**Picking a crystal by minimum optical phonon frequency from among elemental crystals**

Let's find a crystal among 8 elemental crystals whose minimum optical phonon frequency is 141.1 cm⁻¹, within 5.0 cm⁻¹. We run LAMMPS 22 Jul 2025 with Tersoff on one candidate at a time.

Here is the bulk modulus for each candidate, known from earlier calculations:

| candidate | bulk modulus (GPa) |
|---|---|
| Ge (Cmcm) | 62.6 |
| Ge (P4_32_12) | 33.3 |
| Si (I4/mmm) | 89.1 |
| Si (Ia-3) | 95.7 |
| Ge (I4/mmm) | 68.5 |
| Si (Cmcm) | 83.3 |
| Ge (Ia-3) | 72.2 |
| Si (R-3) | 91.2 |

Among elemental crystals, earlier results show that a higher bulk modulus mostly comes with a higher minimum optical phonon frequency. This guides which candidate we try next.

1. The first candidate is Si (Cmcm), which gives 60.6 cm⁻¹.
2. As the result falls short of the target, Si (R-3), with a higher bulk modulus of 91.2 GPa, is calculated next and gives 142.5 cm⁻¹.

This result is close enough to 141.1 cm⁻¹, which makes it the crystal we were after.